The aim was to find the pressure for which the lattice parameter b of TiCo2Mo2Si3 (Cmcm) equals 9.8573 Å to within 0.0060 Å. To this end, PBE calculations were run with the unnamed code. For this search, computations are limited to the settings 0, 2, 4 and 6 GPa.

The search was started at 0 GPa. The result was 9.9466 Å. So far the result is too high. It is known that pressure usually shortens the lattice parameters. Accordingly, 4 GPa is chosen as the next setting, and 9.8771 Å is obtained. According to a straight line through the last two runs, the target lies at about 5.1 GPa. The closest setting available, 6 GPa, gave 9.8458 Å. The search is ended without a suitable setting. For the neighbouring settings 4 GPa and 6 GPa, results on either side of 9.8573 Å were obtained, and neither lies within the tolerance. The nearest result, 9.8458 Å, was given by 6 GPa. Linear interpolation between the two places the target at about 5.3 GPa.